Sought: a crystal among 10 crystals of two elements with an effective electron mass of 0.80 mₑ, to within 0.03 mₑ. Calculations use r2SCAN in the unnamed plane-wave code, one candidate after another.

Each candidate's minimum direct gap is known from earlier calculations and appears in the following table.

```
candidate  structure  minimum direct gap (eV)
PbSe       rock salt                     0.66
HfO2        fluorite                     4.30
Sn3N4          I-43d                     0.54
TiO2        fluorite                     2.21
AcBr3         P6_3/m                     4.62
Mg3P2          P-3m1                     2.54
Ta2O5           Pmmn                     3.51
Ge3C5          P-43m                     1.92
ZnSe             R3m                     1.90
CdS           P6_3mc                     1.56
```

Within crystals of two elements, minimum direct gap and effective electron mass mostly rise together in earlier results, with a larger minimum direct gap giving a larger effective electron mass. This guides which candidate comes next. The first calculation, for Sn3N4, gives 0.09 mₑ. That lies below the target. Choosing a larger minimum direct gap leads to Ta2O5, at 3.51 eV, which gives 0.48 mₑ. Since the value is too low, AcBr3 follows, with its larger minimum direct gap of 4.62 eV. The result is 0.80 mₑ. This crystal meets the target within the tolerance, which ends the search.